# Finding the biaxial strain in the (0001) plane that gives Ti3SiC2 (P6_3/mmc) a wanted density

The task in this entry is to find the biaxial strain in the (0001) plane at which the density of Ti3SiC2 (P6_3/mmc) comes to 4.575 g/cm³, with a tolerance of 0.010 g/cm³. I use PBEsol in GPAW 26.7.0. The available settings are limited to 0, +0.8, +1.6 and +2.4 %. No other settings can be run.

The run at +2.4 % comes first and gives 4.448 g/cm³. So far the result is too low. It is known that stretching a crystal usually lowers its density. This points me to +1.6 %, and that run gives 4.498 g/cm³.

A straight line through the last two runs reaches the target at about +0.37 %. The nearest setting available is 0 %, which gives 4.599 g/cm³. With the target enclosed by the runs at 0 % and +1.6 %, I take +0.8 % from the interval between them and obtain 4.548 g/cm³. Since the settings 0 % and +0.8 % are adjacent and bracket 4.575 g/cm³ without either coming within the tolerance, no setting satisfies the target. I take 0 %, with 4.599 g/cm³, as the closest result. Linear interpolation between the two suggests about +0.38 %.